I need the strain along [100] under uniaxial stress at which Ba3Ti2SnO9 (Cmmm) has a transverse strain of 0.6 %, with a tolerance of 0.1 %. To find it I ran r2SCAN calculations in VASP at several settings. Only the following settings can be run: -2.4, -1.2, +1.2 and +2.4 %.

A first calculation at -1.2 % yields 0.3 %.

It is known that a crystal that is stretched in one direction usually shrinks across it. The value I have is too low, so I stepped to -2.4 % on the appropriate side and obtained 0.6 %. The result is within tolerance of the target, so no further runs are needed. Total: two runs.